Target: mean nearest-neighbour distance of EuYAl6Ru4 (P6/mmm) equal to 2.627 Å, within 0.001 Å. The shear strain between [1-100] and [0001] needed is found from PBEsol calculations in VASP 6.6.1. The available settings are limited to 0, +0.75, +1.5 and +2.25 %.

The first run is made at +0.75 %. Result: 2.633 Å. Above target. To learn the direction, +1.5 % is tried next: 2.627 Å. The value is within the tolerance, and the search was stopped here, after two runs.